### Finding the pressure at which Co2CuPtO4 (P2/c) reaches a chosen lattice parameter c

The aim here is to find the pressure at which the lattice parameter c of Co2CuPtO4 (P2/c) reaches 4.90 Å, within 0.01 Å. This is done with calculations using MACE-MPA-0 in MACE. No settings other than 0, 2, 4 and 6 GPa can be used in the calculations.

At 0 GPa, the first calculation gives 4.93 Å. At this stage the value is too high. Since pressure usually shortens the lattice parameters, the search moved to 2 GPa, and the calculation there gave 4.90 Å. Since this lies within the tolerance, no further runs are needed.